### The biaxial strain in its plane required for a chosen minimum direct gap in In2SeS (single layer)

Find the biaxial strain in its plane for which the minimum direct gap of In2SeS (single layer) is 2.7 eV, to within 0.1 eV. The minimum direct gap comes from HSE06@PBE calculations in GPAW. The geometries come from an earlier relaxation with PBEsol, not from the method used for the values. The available settings are -1.5, 0, +1.5 and +3 %. There are no runs at any other setting.

Starting point: +3 %, which gives 2.1 eV.

Too low at an extreme setting means the search can only move one way. The next run uses 0 % and returns 2.7 eV.

That is close enough to 2.7 eV, within the tolerance, so the search ends after two runs.